## Which of the crystals that contain silicon reaches the wanted density

Using SevenNet with SevenNet-0+D3(BJ), the workflow calculates the density of 10 crystals that contain silicon one by one until it finds a value of 3.409 g/cm³, within 0.100 g/cm³.

Already known for every candidate, the mean atomic mass is given in the following table.

| candidate | mean atomic mass (u) |
|---|---|
| SiO2 (P6_322) | 20.0 |
| Si3GeO8 (P2) | 23.7 |
| ZrSi3S8 (P-3m1) | 36.0 |
| TiSiO4 (P-6m2) | 23.3 |
| SnSiO4 (F222) | 35.1 |
| Y2SiGeO7 (Cm) | 35.5 |
| Zn4SiSnO8 (F-43m) | 38.3 |
| Mg2HfSiO6 (R3) | 35.1 |
| ZrSiO4 (F222) | 30.6 |
| In4SiGe3O14 (R-3m) | 42.2 |

For crystals that contain silicon, a higher mean atomic mass has mostly been found together with a higher density in earlier results. The search uses this to decide which candidate to calculate next.

1. The first calculation, for TiSiO4, yields 1.864 g/cm³.
2. The result falls short of the target, so the search moves to ZrSiO4, whose mean atomic mass of 30.6 u is higher. It gives 2.657 g/cm³.
3. The linear estimate from the last two results is a mean atomic mass of about 37.5 u. Among those left, Zn4SiSnO8 lies closest (38.3 u) and gives 5.857 g/cm³.
4. With the last result too high, SnSiO4 is chosen next for its lower mean atomic mass of 35.1 u. Its calculation gives 3.366 g/cm³.

This crystal is therefore the one the search was looking for, and the search ends after four runs.